To find the biaxial strain in the (100) plane that brings the volume per atom of ZrNbSiGe (Pmmm) to 17.49 Å³ (within 0.02 Å³), I ran a series of PET-OMat-S calculations in UPET 0.3.1. Runs are only possible at -1, -0.5, 0, +0.5 and +1 %, so I'll stick to those.

First I tried 0 %. That gives 17.68 Å³. At this point the value is too high. Since stretching a crystal usually gives it more volume, I moved to -0.5 %, which gave 17.59 Å³. Linearly, the last two runs point to about -1.06 %. I used -1 %, the nearest available setting, which comes out at 17.50 Å³. That meets the target within the tolerance, after three runs.